## Finding the thickness of a film with (010) faces at which ZnSiN2 (Pna2_1) reaches a set band gap

I want the thickness of a film with (010) faces that brings the band gap of ZnSiN2 (Pna2_1) to 3.863 eV, within 0.010 eV, and I find it through HSE06@PBE calculations in GPAW. The crystal structures used here had been relaxed beforehand with PBE. Calculations can be run at 6.3, 9.5, 12.6 and 15.8 Å, but not at values in between or beyond these.

The first run, at 6.3 Å, gives 3.667 eV. Because the first run, at the end of the range, gave a value that was too low, I could only move in one direction. I chose 9.5 Å and obtained 3.817 eV. The direction was right, but the step fell short, so the next run is at 15.8 Å. It yields 3.935 eV. The target is between what 9.5 Å and 15.8 Å gave, so I go to 12.6 Å in between and get 3.858 eV. With that, the target is met and no further runs are needed.